Searching crystals that contain nickel for a given maximum atomic spin moment

I searched 12 crystals that contain nickel for a maximum atomic spin moment of 2.4 μB, with a tolerance of 0.1 μB, calculating one candidate at a time with PBEsol in SIESTA 5.4.2. From earlier calculations I already had the volume per atom of each candidate:

```json
[
  {"candidate": "MnFeCo3Ni3 (R-3m)", "volume per atom (Å³)": 10.61},
  {"candidate": "NiCl3 (R-3c)", "volume per atom (Å³)": 18.23},
  {"candidate": "Cs2TlNiF6 (Fm-3m)", "volume per atom (Å³)": 17.55},
  {"candidate": "Fe3Ni2 (I4/mmm)", "volume per atom (Å³)": 10.86},
  {"candidate": "Co3Ni2 (C2/m)", "volume per atom (Å³)": 10.37},
  {"candidate": "Fe5NiO8 (R-3m)", "volume per atom (Å³)": 10.27},
  {"candidate": "NiMoSi (half-Heusler)", "volume per atom (Å³)": 14.25},
  {"candidate": "NiAg2Rh (P4/mmm)", "volume per atom (Å³)": 14.32},
  {"candidate": "FeNi (WC type)", "volume per atom (Å³)": 10.75},
  {"candidate": "VNi2PtSi4 (Pm)", "volume per atom (Å³)": 13.65},
  {"candidate": "CoNiCuPt (Pmmm)", "volume per atom (Å³)": 11.96},
  {"candidate": "ZnFe2Ni (P4/mmm)", "volume per atom (Å³)": 11.34}
]
```

Earlier results for crystals that contain nickel suggest that the maximum atomic spin moment is mostly smaller when the volume per atom is larger. That guided my choice. The first candidate is Fe3Ni2, and its maximum atomic spin moment comes out as 2.6 μB. This is too high, so a crystal with a larger volume per atom is next: CoNiCuPt, with 11.96 Å³. It gives 1.8 μB. The straight line through the last two points hits the target around a volume per atom of 11.13 Å³. ZnFe2Ni is closest among the rest, with 11.34 Å³, and gives 2.4 μB. This crystal is the one I was searching for.